# A crystal with a given band gap among crystals that contain magnesium

Goal: a band gap of 2.30 eV ± 0.08 eV among 13 crystals that contain magnesium. Candidates are calculated one by one (HSE06@PBE, GPAW 26.7.0). Each structure was first relaxed with PBEsol. Known mean atomic mass of each candidate:

| candidate | mean atomic mass (u) |
|---|---|
| MgZnHF3 (Cmcm) | 25 |
| MgZn4O5 (P6_3mc) | 37 |
| Mg4ZnCdO6 (P1) | 31 |
| Mg5CdO6 (R3) | 27 |
| MgZnCd2Se4 (Pm) | 79 |
| Mg2HfSnO6 (I4/m) | 44 |
| BaCaMgTeO6 (F-43m) | 43 |
| Mg3Si2GeP3N3 (P31m) | 28 |
| MgHg2S3 (P3m1) | 87 |
| CaMgSO (R3m) | 28 |
| Ca2MgBi2H4O10 (P-1) | 36 |
| Mg6Cd2Se3S5 (P3m1) | 48 |
| MgZn4CdO6 (R3) | 41 |

Earlier results for crystals that contain magnesium show that those with a higher mean atomic mass mostly have a smaller band gap. This guides the choice.

The first run, for MgZnCd2Se4, gives 2.05 eV. Below the target, so a lower mean atomic mass is needed: Mg6Cd2Se3S5, at 48 u, gives 2.28 eV. So this crystal is the one sought.